The density of GaN (wurtzite) as a function of strain along [0001] under uniaxial stress

This exercise finds the strain along [0001] under uniaxial stress giving GaN (wurtzite) a density of 5.92 g/cm³, within 0.01 g/cm³. All runs are optB88-vdW calculations in VASP 6.6.1. Only the settings -1.6, -0.8, 0, +0.8 and +1.6 % are available for runs.

A first run at 0 % returns 5.95 g/cm³. So far the result is too high. We know that stretching a crystal usually lowers its density. This points to +1.6 % as the next setting, which gives 5.88 g/cm³. Fitting a straight line to the last two results puts the target near +0.69 %. The run at +0.8 %, the nearest setting, gives 5.92 g/cm³. The deviation from the target of 5.92 g/cm³ is within the tolerance, so no further runs are needed.